Required biaxial strain in the (001) plane for a target strain normal to the plane in ScNi (CsCl type)

We need the biaxial strain in the (001) plane that brings the strain normal to the plane of ScNi (CsCl type) to 2.739 %, within 0.300 %. Runs are made with r2SCAN in VASP. Results can be obtained only for -3, -1.5, +1.5 and +3 %.

Run 1 at +3 % gives −3.175 %. Current result: too low. From physics, a crystal that is stretched in a plane usually gets thinner across it. So the search moves to +1.5 %. Result: −1.556 %.

The last two points, joined by a straight line, hit the target near −2.5 %. Next run: −3 %. Result: 2.791 %. This falls within the tolerance, and the search is done.